## Tuning the strain normal to the plane of ZnCd3Te4 (Cm) by biaxial strain in the (001) plane

At which biaxial strain in the (001) plane does the strain normal to the plane of ZnCd3Te4 (Cm) come to 3.2 %, within 0.3 %? I settle this with PET-OMAD-S calculations in UPET. I can run the calculations only at the following settings: -3, -1.5, +1.5 and +3 %.

The first run, at +1.5 %, gives −1.6 %. The last run left the value too low. Given that a crystal that is stretched in a plane usually gets thinner across it, the next setting should be −1.5 %. With it I get 1.6 %.

From a straight line through the last two results, I expect the target near −3.0 %. At −3 %, the nearest setting I can use, the result is 3.2 %. The result lies within the tolerance. I end the search after three runs.